Sequential r2SCAN calculations in the unnamed plane-wave code are used to identify, among 14 crystals that contain phosphorus, a crystal with a minimum direct gap of 4.52 eV within 0.07 eV. Earlier calculations give the volume per atom of each candidate:

| candidate | structure | volume per atom (Å³) |
|---|---|---|
| Zr3Sn3P5N3 | P-6 | 23.87 |
| AlIn3Sb3P | R3m | 31.08 |
| GaIn4As2P3 | I-4m2 | 25.67 |
| In6SbAs2P3 | P31m | 28.09 |
| B4P3N | R3m | 10.29 |
| AlIn4P5 | R3m | 24.66 |
| Al2GaInP4 | P3m1 | 21.72 |
| Li2TaPO6 | R-3 | 8.87 |
| CuP2 | P2_1/c | 15.97 |
| AlGa2SbP2 | Imm2 | 23.02 |
| Ga2InAsP2 | Imm2 | 22.75 |
| Al6As5P | P3m1 | 22.49 |
| Ga2BP3 | Cmc2_1 | 16.95 |
| KMgP | P4/nmm | 24.92 |

For crystals that contain phosphorus, a smaller minimum direct gap is mostly found together with a larger volume per atom, according to earlier results. Candidates are chosen accordingly.

The first candidate, In6SbAs2P3, gives a minimum direct gap of 0.27 eV. The result is too low. Next is a crystal with a smaller volume per atom: Li2TaPO6, with 8.87 Å³. It gives 4.51 eV. This crystal is therefore identified as the one sought, and no further candidates are examined.